The task is to find the biaxial strain in the (001) plane at which FeCoB (Ima2) has a mean nearest-neighbour distance of 2.0718 Å. A deviation of 0.0010 Å is allowed. Each run is a calculation with LDA, done in Quantum ESPRESSO. Calculations are available only at -1.5, -0.75, 0, +0.75 and +1.5 %.

Start with -0.75 %. The calculation returns 2.0783 Å. We have a value that is too high. It is known that stretching a crystal usually moves its atoms apart. This points to -1.5 % as the next setting. That run gives 2.0716 Å. The target of 2.0718 Å is reached within the tolerance. The search ends after two runs. The exact target of 2.0718 Å would lie at about -1.478 %, by interpolation between the runs.